Pressure of Se (P3_121) as a function of isotropic strain

The aim is to find the isotropic strain at which the pressure of Se (P3_121) reaches -1.49 GPa, within 0.02 GPa. Calculations with PBE in the unnamed plane-wave code are used to answer this. Because the runs were restricted to -1.55, -1.02, +0.66, +2.86, +4.46 and +4.95 %, intermediate settings are not considered here.

The search begins at -1.55 %, where the result is 0.71 GPa. Given that compressing the lattice raises the pressure, and that the present value is too high, the setting +2.86 % follows. Its result is -1.01 GPa. The last two runs, joined by a straight line, point to roughly +4.09 %. Since +4.46 % is the nearest setting available, it is calculated next and gives -1.42 GPa. From a straight line through the latest two points, the target is expected at about +4.73 %. The next run therefore uses +4.95 %, the closest available setting, and yields -1.53 GPa. The target -1.49 GPa falls between the results for +4.46 % and +4.95 %, which are adjacent settings. Both miss the tolerance. Closest: +4.95 %, at -1.53 GPa. A straight line between the two results crosses the target near +4.77 %.